We look for the biaxial strain in the (100) plane at which TiTa (P4/nmm) has a density of 10.566 g/cm³. A difference of 0.020 g/cm³ is allowed. The runs use BEEF-vdW in VASP. The choice is limited to -3, -1.5, 0, +1.5 and +3 %. A run at a setting in between is not possible.

The first run, at 0 %, gives 10.686 g/cm³. From physics we know that stretching a crystal usually lowers its density. The current value is too high, so we move to +1.5 %. The result is 10.572 g/cm³. This meets the target. The search is over after two runs.